Band gap of MoS2 (P6_3/mmc) versus number of layers: search for a target value

The aim is to find the number of layers at which the band gap of MoS2 (P6_3/mmc) reaches 3.084 eV, within 0.050 eV. Calculations with PBE0@PBE in GPAW are used. The underlying structures come from a prior relaxation with rev-vdW-DF2. Calculations are available only at 1, 2, 3 and 5 layers.

Starting at 5 layers, the result is 2.192 eV. With the value of the first run too low at the extreme setting, the search can proceed in one direction only. It continues with 3 layers, giving 2.314 eV. The direction was right, the step too short. A run further on, at 2 layers, gives 2.540 eV. Continuing in the same direction, a run at 1 layer gives 3.094 eV. The result meets the target of 3.084 eV within tolerance, so the search stops here, after four runs.